The question is at which share of In replaced by Al the mean nearest-neighbour distance of GaInAs2 (P3m1) reaches 2.4576 Å, within 0.0020 Å. I approached it with PET-MAD-S 1.6 calculations in UPET 0.3.1. No settings other than 0, 25, 50, 75 and 100 % can be used for the runs.

At 50 %, the calculation gives 2.4737 Å. That is too high, and a single run does not show which way to go, so the next run was at 25 %. It gave 2.4856 Å. Drawing a straight line through the two most recent points puts the target near 84 %, so the next run is at 75 %, the closest setting available, and it yields 2.4658 Å. Linearly, the target would be reached at about 96 %. The nearest setting available is 100 %, and it yields 2.4566 Å. This agrees with 2.4576 Å within the tolerance, so no further runs are needed.